**Biaxial strain in the (001) plane as a handle on the mean nearest-neighbour distance of BaMnSb2 (I4/mmm)**

What we want is the biaxial strain in the (001) plane at which BaMnSb2 (I4/mmm) has a mean nearest-neighbour distance of 3.063 Å, give or take 0.001 Å. To find it, we run PBE calculations in the unnamed code. Before guessing, remember that the setting can only be -1, -0.5, 0, +0.5 and +1 %, because those are the runs we are able to do.

The first run, at +0.5 %, gives 3.057 Å.

We are too low at this point. The physics helps here: stretching a crystal usually moves its atoms apart. So we move to +1 %, and that gives 3.063 Å.

So we are within the tolerance of the target and can stop here.